At which biaxial strain in the (11-20) plane the strain normal to the plane of AgBiTeSe (R3m) reaches -2.4 %, within 0.3 %, is determined below by a series of PBEsol calculations in GPAW 26.7.0. The available runs are restricted to the settings -2.4, -1.2, +1.2 and +2.4 %.

The first run, at -1.2 %, gives 1.3 %.

The last value was too high. Because a crystal that is stretched in a plane usually gets thinner across it, the search continued at +2.4 %, where the value is -2.6 %.

This lies within the tolerance, and the search is complete after two runs.

Interpolation between the runs places exactly -2.4 % at about +2.22 %.